The task is to find, among 8 point defects in crystals that contain phosphorus, a crystal whose gap between filled and empty levels is 1.87 eV, to within 0.06 eV. Each candidate is calculated in turn with r2SCAN in the unnamed code.

The table below lists the change in volume per atom of each candidate, taken from earlier calculations.

| candidate | crystal structure | defect | change in volume (%) |
|---|---|---|---|
| Ga7InP8 | I-4m2 | Se-doped, cell of 32 atoms | 1.45 |
| InP | zinc blende | Lu-doped, cell of 32 atoms | 0.87 |
| AlP | zinc blende | B-doped, cell of 54 atoms | -1.78 |
| ZnSiP2 | I-42d | Ge-doped, cell of 32 atoms | 0.63 |
| Ga2AsP | Cm | Al-doped, +2% biaxial strain in the (010) plane, cell of 32 atoms | 0.03 |
| Ga6Sb3As2P | Cm | Te-doped, cell of 24 atoms | 1.37 |
| KInP2S7 | C2 | Ge-doped, cell of 33 atoms | 0.99 |
| GaIn2AsP2 | Cm | Pb-doped, cell of 36 atoms | 1.38 |

The choice is guided by earlier results for point defects in crystals that contain phosphorus. In these, a larger change in volume per atom mostly comes with a smaller gap between filled and empty levels.

1. First we calculate Pb-doped GaIn2AsP2 and obtain 0.00 eV.
2. That is too low, so the next candidate should have a smaller change in volume per atom: B-doped AlP, at -1.78 %. It gives 1.86 eV.

This matches the target within the tolerance, so this crystal is the one we were looking for.